We want to find the biaxial strain in the (11-20) plane at which GaN (wurtzite) has a minimum direct gap of 1.93 eV, give or take 0.02 eV. To get there, we run PBEsol in FLEUR. The runs are limited to -1.6, -0.8, 0, +0.8 and +1.6 %, with nothing in between.

Our first run is at 0 %, and it comes out at 1.89 eV. We're under the target. To see which way things go, we try +1.6 %, and that gives 1.61 eV.

Wrong direction, so we go the other way, to -0.8 %, and get 1.94 eV. That's within the tolerance of the target, so we can stop here.

Here is the whole sequence of runs, first to last.

```
strain (%),minimum direct gap (eV)
0,1.89
1.6,1.61
-0.8,1.94
```